## Finding the share of Se replaced by Te at which HfSeS (P-3m1) reaches a given mean nearest-neighbour distance

In this exercise we look for the share of Se replaced by Te at which HfSeS (P-3m1) has a mean nearest-neighbour distance of 2.60 Å, within 0.01 Å. The calculations are done with PBE+D3(BJ) in VASP. Runs are available only at 0, 33.3, 66.7, 83.3 and 100 %, and no intermediate settings may be used.

The first run, at 33.3 %, gives 2.62 Å. This is too high, and a single run does not tell us which way to go, so we make a second run at 66.7 %. It gives 2.65 Å. A linear estimate from the last two points puts the target at roughly 11 %, so the next run is at 0 %, the nearest setting we can use. It yields 2.60 Å. That is close enough to 2.60 Å to meet the tolerance, and the search is therefore finished.